Our target is a volume per atom of 11.114 Å³ for Zn3AlInO6 (R3m), with a tolerance of 0.010 Å³. The quantity to vary is the biaxial strain in the (0001) plane. Calculations are done with LDA in SIESTA 5.4.2. The allowed settings are -1, -0.5, 0, +0.5 and +1 %, and no others.

We begin at 0 %. The result is 11.183 Å³. Physics helps here: stretching a crystal usually gives it more volume. The current value is too high. So we move to −0.5 %. Its result is 11.115 Å³. That is close enough to 11.114 Å³. No further run is needed.